Among 10 films that contain gallium, we look for a surface energy of 0.340 J/m². Anything within 0.050 J/m² will do. The surface energy comes from PBE calculations in VASP, done for one candidate after another. Earlier calculations give the mean nearest-neighbour distance of each candidate. They are listed below.

| candidate | crystal structure | film | mean nearest-neighbour distance (Å) |
|---|---|---|---|
| GaAlP2(100) | P-4m2 | 17.5 Å | 2.37 |
| ScAl2GaN4(110) | P4mm | 4.3 Å | 2.02 |
| AlGa4Sb5(100) | Imm2 | 8.8 Å | 2.68 |
| Sc2GaN3(10-10) | P-3m1 | 8.2 Å | 2.04 |
| ScGaO3(100) | C2/m | 19.0 Å | 1.91 |
| Al3GaPN3(11-20) | P3m1 | 5.0 Å | 1.92 |
| Ga2In3Sb4As(11-20) | R3m | 9.0 Å | 2.69 |
| Ga5Sb4As(100) | I-4m2 | 6.5 Å | 2.63 |
| GaInCu2O4(11-20) | P-3m1 | 8.0 Å | 1.91 |
| Al3GaIn2N6(10-10) | P31m | 4.9 Å | 1.90 |

Among films that contain gallium, a larger mean nearest-neighbour distance mostly goes with a lower surface energy. This guides our choice.

We begin with Ga5Sb4As(100). Its calculated surface energy is 0.484 J/m².

Too high, so the next pick has a larger mean nearest-neighbour distance. That is Ga2In3Sb4As(11-20), at 2.69 Å, and it comes out at 0.359 J/m².

This crystal meets the target, 0.340 J/m², and we stop after two runs.